Target: volume per atom of ZnSe (zinc blende) equal to 23.67 Å³, tolerance 0.01 Å³. Variable: strain along [110] under uniaxial stress. Method: CHGNet 0.3.0. Program: the chgnet package. Runs are available only at the following settings: 0, +0.75, +1.5 and +2.25 %.

At +1.5 %, the calculated value is 23.76 Å³. The current result is too high. It is known that stretching a crystal usually gives it more volume. Accordingly, 0 % is chosen next. Result: 23.67 Å³. The result agrees with the target of 23.67 Å³ within the tolerance. The search is complete after two runs.